# Finding the share of O replaced by Se that gives Ta2O5 (Cmmm) a target lattice parameter c

The lattice parameter c of Ta2O5 (Cmmm) should come to 3.8590 Å, within 0.0030 Å. Runs with PET-OMAD-S in UPET search for the share of O replaced by Se that gives it. Runs are possible only at 0, 2, 3.33 and 5 %.

The first run, at 3.33 %, gives 3.8181 Å. This is below the target. With a single run the direction is unclear, so 2 % is tried next: 3.8333 Å. The last step moved toward the target but fell short, so the next run is at 0 %, further on. It gives 3.8600 Å. The result is within tolerance, which ends the search after three runs.